### Searching crystals of space group Pm that contain sulfur for a wanted maximum atomic spin moment

The task: among 10 crystals of space group Pm that contain sulfur, find one whose maximum atomic spin moment is 1.21 μB, within 0.04 μB. We run PBE+D3(BJ) in VASP 6.6.1 for one crystal at a time. The table below lists the volume per atom for every candidate, taken from earlier calculations.

| candidate | volume per atom (Å³) |
|---|---|
| VMoTeS3 | 18.57 |
| NbVS4 | 17.47 |
| ZrVSe2S2 | 20.17 |
| V2W2SeS7 | 17.23 |
| TiVSe3S | 19.01 |
| VPtSe2S2 | 18.70 |
| VPtSe3S | 19.12 |
| Re2W2Te3SeS4 | 20.03 |
| Zr3VSe6S2 | 22.41 |
| HfVSe3S | 20.81 |

To choose, we use what earlier results show for crystals of space group Pm that contain sulfur. Those with a larger volume per atom mostly have a larger maximum atomic spin moment as well.

We start with VPtSe3S. The result is 1.08 μB. Too low. The next candidate should have a larger volume per atom. We choose Re2W2Te3SeS4, whose volume per atom is 20.03 Å³, and get 0.26 μB. Re2W2Te3SeS4 moved us away from the target. The volume per atom alone does not decide the result. The search continues. We are below the target. So we look for a larger volume per atom. Zr3VSe6S2, at 22.41 Å³, gives 1.23 μB. The calculation for Zr3VSe6S2 gives 1.23 μB, which meets the target. The search took three runs.